## Worked example: the share of W replaced by Nb at which WMoSe2S2 (P-6m2) reaches a given density

For WMoSe2S2 (P-6m2) we seek the share of W replaced by Nb that brings its density to 7.04 g/cm³, allowing a tolerance of 0.09 g/cm³. The calculations are run with rev-vdW-DF2 in VASP 6.6.1. The calculations can be carried out only at the following settings: 0, 33.3, 66.7 and 100 %.

The first run, at 100 %, gives 5.75 g/cm³. With the first run made at a limit of the range and its value too low, settings on only one side are left for consideration. 66.7 % is selected next. The result is 6.25 g/cm³. A linear estimate from the last two runs puts the target at roughly 14 %. The nearest setting we can use is 0 %, and there the result is 7.24 g/cm³. The target lies between the results at 0 % and 66.7 %, so the next run is at 33.3 %, between the two. It gives 6.77 g/cm³. Between 0 % and 33.3 % there are no further settings, and although their results straddle 7.04 g/cm³, neither is close enough. We report 0 % as the closest, at 7.24 g/cm³. Drawing a straight line between the two results, the target would be met at about 14 %.

All of the calculations discussed so far are summarised below, in the order in which they were made.

```
share replaced (%)  density (g/cm³)
100                            5.75
66.7                           6.25
0                              7.24
33.3                           6.77
```